Finding the biaxial strain in the (0001) plane that gives InGeTe3 (R-3) the wanted mean nearest-neighbour distance

Here's a search for the biaxial strain in the (0001) plane at which InGeTe3 (R-3) has a mean nearest-neighbour distance of 2.6178 Å (tolerance 0.0020 Å). All runs are PET-MAD-S 1.6+D3(BJ), done in UPET 0.3.1. For reference, the setup only allows runs at -4.5, -3, -1.5 and 0 %.

At 0 %, the first calculation comes out at 2.6277 Å. As the value is too high and stretching a crystal usually moves its atoms apart, the search shifts to −3 %. That run gave 2.6071 Å. A straight line through the last two runs hits the target at about −1.4 %. The nearest setting available is −1.5 %, which gives 2.6172 Å. This one is inside the tolerance, which ends the search.